The question is which pressure gives Si5GeN8 (I-4) a minimum direct gap of 3.73 eV, allowing 0.01 eV. It is settled by LDA calculations in GPAW. The crystal structures had been relaxed with PBEsol before these calculations. Of all possible settings, only 0, 4, 8 and 12 GPa are covered by calculations.

At 8 GPa, the starting point, the result is 3.88 eV. The result exceeds the target. To find the direction, a second run follows at 0 GPa and yields 3.74 eV. With that, the result lies within the tolerance, and the search stops after two runs.